Among 14 films with (100) faces, we look for an ionisation energy of 7.492 eV, with a tolerance of 0.100 eV. The ionisation energy is calculated with optB86b-vdW in VASP, one crystal after another. Before these calculations, all structures had been relaxed with PBEsol.

From earlier calculations, the candidates have the following band gaps.

```
candidate,crystal structure,film,band gap (eV)
ZnCd4Se2S3(100),Imm2,8.2 Å,1.64
Sr2SO3(100),–,"10 Å, S at the surface",1.80
Al6AsP4N(100),–,"8 Å, N at the surface",1.33
TiO2(100),P4_2/mnm,4.6 Å,3.28
Pb5TeSe4(100),C2/m,18.9 Å,0.50
NaN3(100),C2/m,11.8 Å,4.06
Si2Ge3Sn(100),I-4m2,"4.0 Å, H-capped",1.41
AlIn2Cu3O6(100),–,"14 Å, O at the surface",0.20
PbCl2(100),Pnma,11.3 Å,2.82
Al6SbAsP4(100),–,"8 Å, Sb at the surface",1.19
Al3AsP2(100),–,"8 Å, As at the surface",1.31
YNbO4(100),P2_1,15.3 Å,2.55
Sr2SeO3(100),–,"10 Å, Se at the surface",1.34
Ga2O3(100),C2/m,6.0 Å,2.28
```

Earlier results for films with (100) faces show that those with a larger band gap mostly have a higher ionisation energy. This guides the choice of candidates. First we calculate Al6SbAsP4(100) and obtain 5.626 eV. Since the value is too low, we move to TiO2(100), which has a larger band gap (3.28 eV). The result is 8.174 eV. A straight line through the last two points reaches the target at a band gap near 2.72 eV. The best match left is PbCl2(100), with a band gap of 2.82 eV, which gives 5.917 eV. We did not find the crystal we were looking for. The results and the guiding rule narrow the band gap down to the range from 2.82 eV to 3.28 eV, yet no untried candidate on our list sits inside it. Of everything computed, TiO2(100)'s value of 8.174 eV came closest.